## Matching a target formation energy within a set of crystals of space group P-3m1

Which of 13 crystals of space group P-3m1 has a formation energy of -0.51 eV/atom, within 0.10 eV/atom? We calculate the formation energy with PBE in VASP 6.6.1, one candidate at a time.

The following table gives the known mean atomic mass for each candidate.

| candidate | mean atomic mass (u) |
|---|---|
| Mn2CoO3 | 36 |
| Gd8Se3SO8 | 83 |
| EuZn2As2 | 87 |
| Cu3AuSn4 | 108 |
| Na3Ta2NbO9 | 45 |
| CrW2 | 140 |
| Fe5Pd | 64 |
| TiNb2MoN4 | 48 |
| Ba2MgF6 | 46 |
| SrMg2Sb2 | 76 |
| TiAl3Co2 | 41 |
| In3CuAu2Sn6 | 126 |
| Hg3TeSe2 | 148 |

We pick candidates with one trend in mind. In earlier results for crystals of space group P-3m1, a higher mean atomic mass mostly came with a higher formation energy.

We start with In3CuAu2Sn6. Its formation energy is -0.04 eV/atom.

That is too high, so the next candidate should have a lower mean atomic mass: Cu3AuSn4, with 108 u. It gives -0.07 eV/atom.

Too high. Next is EuZn2As2, whose mean atomic mass is lower, at 87 u. Its result is -0.68 eV/atom.

This is where the search stops without a match. Going by the results so far and the rule we used to pick candidates, the crystal we want should have a mean atomic mass between 87 u and 108 u. None of the untried candidates falls in that window. The closest we got was EuZn2As2, with -0.68 eV/atom.